This entry searches 12 crystals of space group Ibam that contain sulfur for a formation energy of -0.86 eV/atom. A deviation of 0.04 eV/atom is accepted. Each candidate is calculated in turn with PBEsol in VASP. The mean nearest-neighbour distance of every candidate is known from earlier calculations. It is listed below.

```
candidate   mean nearest-neighbour distance (Å)
Li2Tl2SnS4                                 2.59
Ag3AuS2                                    2.39
Cs2MnS2                                    2.84
Na2ZnS2                                    2.51
LiAg3S2                                    2.35
InAg3S2                                    2.44
Tl2Ag2SnS4                                 2.61
Cs2CrS2                                    2.83
Tl2Cu2SnS4                                 2.50
Tl2Au2SnS4                                 2.53
Cs2CoS2                                    2.70
NaAg3S2                                    2.40
```

Among crystals of space group Ibam that contain sulfur, a larger mean nearest-neighbour distance mostly goes with a lower formation energy. This rule comes from earlier results. It is used to pick the next candidate.

The first candidate is Li2Tl2SnS4. Its formation energy comes out as -0.71 eV/atom.

This is above the target. The next candidate should have a larger mean nearest-neighbour distance. The choice is Cs2CoS2 (2.70 Å), which gives -0.79 eV/atom.

The last two results, joined by a straight line, suggest a mean nearest-neighbour distance of about 2.80 Å. Among those left, Cs2CrS2 (2.83 Å) is closest, and it gives -0.84 eV/atom.

This crystal meets the target of -0.86 eV/atom. The search ends here.